At which pressure does the lattice parameter c of CuRh (Cmmm) reach 4.321 Å, within 0.004 Å? We answer this with PET-MAD-S 1.6 calculations in UPET 0.3.1. We can run calculations at 0, 3, 6 and 12 GPa, and at no other settings.

A first calculation at 0 GPa yields 4.367 Å. It is well established that pressure usually shortens the lattice parameters. With the current value too high, the sensible next choice is 3 GPa, and it yields 4.343 Å.

A straight line through the last two runs reaches the target at about 5.8 GPa. The nearest available setting is 6 GPa, which gives 4.320 Å. This is close enough to the target of 4.321 Å, within the tolerance, and the search ends after three runs.

For reference, every run described above is collected in the following table, in the order it was carried out.

| pressure (GPa) | c (Å) |
|---|---|
| 0 | 4.367 |
| 3 | 4.343 |
| 6 | 4.320 |